Searching crystals of space group Cm for a given minimum direct gap

Using PBEsol calculations in VASP 6.6.1, one crystal at a time, we look among 8 crystals of space group Cm for a minimum direct gap of 1.528 eV, within 0.090 eV. We start from what earlier calculations have already established, namely the mean nearest-neighbour distance of each candidate, given in the table that follows.

| candidate | mean nearest-neighbour distance (Å) |
|---|---|
| Pb4Te2SeS | 2.9673 |
| BaZr2PbO6 | 2.1528 |
| Mg2Zn5O7 | 1.9700 |
| Cd4HgTe5 | 2.8121 |
| Al2GaAs2P | 2.3964 |
| Y2Al3GaN6 | 1.9528 |
| Al4Sb3P | 2.5270 |
| Sn4Se5S3 | 2.6351 |

For crystals of space group Cm, earlier results indicate that mean nearest-neighbour distance and minimum direct gap mostly run against each other. A larger mean nearest-neighbour distance tends to mean a smaller value of minimum direct gap, and we let this steer the search.

The first candidate is Y2Al3GaN6, and its minimum direct gap comes out as 2.485 eV.

We are above the target and therefore move to a larger mean nearest-neighbour distance. For Al2GaAs2P, at 2.3964 Å, we find 1.491 eV.

This crystal is therefore the one we were looking for.